Ni4Si3Ge (Pm): tuning the lattice parameter b through the share of Ni replaced by Co

For Ni4Si3Ge (Pm), the lattice parameter b depends on the share of Ni replaced by Co. The aim is a lattice parameter b of 3.184 Å, within 0.010 Å. We calculate it with PET-OMat-S in UPET 0.3.1. The choice of setting is limited. A run can be made at 0, 25, 50, 75 and 100 % only.

The search starts at 50 %, which gives 3.161 Å. This is too low. One run does not show which way to go. A second run is therefore made at 100 %. It gives 3.033 Å.

The result moved further from the target. The next setting, 25 %, lies on the other side. There the value is 3.212 Å. The target of 3.184 Å falls between the results of 25 % and 50 %, which are adjacent settings. Both miss the tolerance. We therefore report 50 % as the closest, with 3.161 Å. A linear estimate gives about 39 % for the target.